In this example, the question is which of 9 crystals of four elements has a bulk modulus of 30 GPa, within 5 GPa. We calculate the bulk modulus for one candidate at a time, using MACE-MPA-0+D3(BJ) in MACE 0.3.16. Earlier calculations give the formation energy of each candidate, listed in the table below.

| candidate | structure | formation energy (eV/atom) |
|---|---|---|
| Zn3Be2HgS6 | P3m1 | -0.7682 |
| SbAsTeSe2 | R3m | -0.1432 |
| Mg2TiGeO6 | R3 | -2.7582 |
| La2ScInO6 | P2_1/c | -3.2826 |
| Li4Ta3NbO12 | R3 | -2.8673 |
| GaInCdSe4 | I-4 | -0.6059 |
| Hg7Te5SeS | Cm | -0.1148 |
| NbCu3Te3Se | R3m | -0.2557 |
| Zr3Hf3Si2O16 | F222 | -3.4983 |

For crystals of four elements, earlier results show a common pattern: when the formation energy is higher, the bulk modulus is mostly lower. Let's use that to pick candidates. The first candidate is La2ScInO6, and its bulk modulus comes out as 157 GPa. Because the result is too high, we choose GaInCdSe4, whose formation energy of -0.6059 eV/atom is higher. Its result is 37 GPa. Using a straight line through the two latest results, the estimate is a formation energy of about -0.4498 eV/atom. Of the candidates left, NbCu3Te3Se (-0.2557 eV/atom) is closest, and its result is 33 GPa. This crystal matches the target, which ends the search after three runs.